The shear modulus across crystals that contain aluminium and how to locate a target value

Using the chgnet package with CHGNet 0.3.0, we calculate the shear modulus of one candidate at a time until one of the 14 crystals that contain aluminium comes within 3.0 GPa of 67.6 GPa.

The table below lists the volume per atom of each candidate, taken from earlier calculations.

```
candidate             volume per atom (Å³)
AlFeO3 (R3c)                         9.609
Y2AlN3 (Immm)                       12.923
LaAl2 (cubic Laves)                 22.482
AlIn3N4 (R3m)                       14.657
InAlN2 (Pmn2_1)                     13.062
DyAl2 (cubic Laves)                 20.279
NaLaTaAlO6 (F-43m)                  11.766
ZnAl2O4 (spinel)                     9.759
AlIr (CsCl type)                    13.724
Al2Au (antifluorite)                18.505
LaLu2AlO6 (Amm2)                    12.915
LaScAlBiO6 (R3)                     12.399
Al2O3 (R-3c)                         8.767
AlRh (CsCl type)                    13.570
```

The search is guided by a trend seen in earlier results for crystals that contain aluminium, where a larger volume per atom mostly goes with a lower shear modulus.

1. Our first calculation is for Al2Au, with a result of 4.8 GPa.
2. Too low. We therefore choose ZnAl2O4, with a smaller volume per atom of 9.759 Å³, and obtain 68.6 GPa.

This crystal meets the target of 67.6 GPa within the tolerance, so it is the one we were looking for. The search took two runs.